Which of these 10 single layers has an electron affinity of 2.75 eV, within 0.07 eV? The electron affinity is calculated for one candidate at a time with LDA in GPAW.

For reference, the table below gives the band gap of the candidates, taken from earlier calculations.

| candidate | band gap (eV) |
|---|---|
| SnTe | 0.5 |
| CuI | 2.0 |
| BP | 0.8 |
| Sn4TeSe2S | 0.4 |
| Ge4SeS3 | 1.1 |
| BAs | 0.7 |
| AlP | 2.3 |
| CrSBr | 0.3 |
| MgI2 | 3.5 |
| AlB3N4 | 4.2 |

Earlier results for single layers show that those with a larger band gap mostly have a smaller electron affinity. We use this to choose the next candidate. Candidate one is Sn4TeSe2S, which gives 3.76 eV. That is above the target. A crystal with a larger band gap should help, so CuI (2.0 eV) is next, giving 2.78 eV. Found it after two runs. The search ends.